Of 11 crystals that contain tin, the one whose minimum direct gap equals 2.33 eV to within 0.08 eV is to be identified. Calculations are done singly, with PBEsol+U using the unnamed code.

The volume per atom of each candidate is known from earlier calculations and is listed below.

| candidate | structure | volume per atom (Å³) |
|---|---|---|
| Ba2TiSnO6 | P4/mmm | 13.3 |
| SnSiO4 | F-43m | 22.4 |
| SnO2 | P4_2/mnm | 12.2 |
| SnSiO4 | Cmmm | 9.9 |
| Ba2ZrSnO6 | Fm-3m | 14.3 |
| Sr2TiSnO6 | P4/mmm | 12.6 |
| SnO2 | rutile | 12.2 |
| Ca2TiSnO6 | P4/mmm | 12.2 |
| KLaSn2O6 | P4/mmm | 13.4 |
| TiSnPb2O6 | P4/mmm | 12.8 |
| TiSnPb2O6 | Fm-3m | 12.8 |

In earlier work on crystals that contain tin, crystals with a larger volume per atom have mostly shown a larger minimum direct gap. The next candidate is chosen with this in mind. The first calculation, for SnO2 (rutile), yielded 0.92 eV. The value lies below the target. The next calculation was for Ba2ZrSnO6, which has a larger volume per atom (14.3 Å³), and the result was 4.21 eV. A linear estimate from the last two results placed the target at a volume per atom of about 13.1 Å³. The nearest candidate left was Ba2TiSnO6 (13.3 Å³), which gave 2.35 eV. This identifies the crystal in question, and no further candidates were examined.